# Thickness of a film with (001) faces and the density of states near the Fermi level of W (bcc)

This section determines the thickness of a film with (001) faces at which the density of states near the Fermi level of W (bcc) reaches 0.757 states/eV per atom, within 0.020 states/eV per atom, using PBE calculations in PySCF. Calculations are available only at the settings 6.4, 11.2, 15.9 and 20.7 Å.

At 6.4 Å, the initial run gives 1.178 states/eV per atom. The value from the first run, made at the end of the available range, is too high. The search accordingly moves to the settings that remain on one side, beginning with 11.2 Å, which gives 0.863 states/eV per atom. The value moved toward the target without reaching it, and the search continues further at 15.9 Å, which gives 0.760 states/eV per atom. This is within the tolerance, and the search ends after three runs.